This search determined the strain along [11-20] under uniaxial stress at which the uniaxial stress of TiVN2 (R-3m) equalled -6.3 GPa within 1.0 GPa, using r2SCAN in VASP 6.6.1. At no setting other than -2.4, -1.2, +1.2 and +2.4 % was a run possible.

A first calculation at -2.4 % yielded -11.9 GPa. The value so far was too low. Since more stretching needs more tensile stress, the next run used +1.2 %, which gave 5.5 GPa.

The straight line through the two most recent results crossed the target near -1.2 %. At -1.2 %, the nearest available setting, the result was -5.8 GPa. This lay within the tolerance, and no further settings were tried.